The question here is which pressure brings the band gap of MgZn2O3 (P3m1) to 2.929 eV, within 0.020 eV. I ran G0W0@PBE in VASP to find it. The geometries come from an earlier relaxation with PBEsol. The available runs cover 0, 4, 8, 12 and 16 GPa and nothing in between.

I start at 0 GPa and get 2.738 eV. My first run used a setting at one end of the available range, and the value came out too low. That left only the settings on one side. I ran 4 GPa next, and it gave 2.798 eV. Drawing a straight line through the last two results puts the target at about 12.7 GPa. At 12 GPa, the nearest setting I can use, the result is 2.978 eV. The linear estimate from the last two points is 9.8 GPa. I take 8 GPa as the nearest available setting. It gives 2.890 eV. Neither 8 GPa nor 12 GPa gives a result within the tolerance, although these neighbouring settings bracket the target of 2.929 eV. 8 GPa is the closer of the two, with 2.890 eV. If the value changes linearly between them, the target lies at about 9.8 GPa.